**Tuning the lattice parameter c of AlAgO2 (P6_3/mmc) by share of Al replaced by As**

We search for the share of Al replaced by As at which the lattice parameter c of AlAgO2 (P6_3/mmc) reaches 12.267 Å within 0.010 Å, computing each run with r2SCAN in the unnamed code. The setup permits runs at 0, 5.56, 12.5 and 25 %. No intermediate or further settings enter the calculation.

We begin with a run at 5.56 %. It gives 12.289 Å.
The result exceeds the target. We test 25 % to learn which way the value moves and get 12.535 Å.
Since the last step worsens the result, we cross to 0 % and find 12.260 Å.
This is close enough to the target of 12.267 Å, and the protocol ends after three runs.
The runs bracket 12.267 Å, and interpolation places it at approximately 1.34 %.

The table that follows gives the complete list of runs, ordered as we perform them.

```
share replaced (%),c (Å)
5.56,12.289
25,12.535
0,12.260
```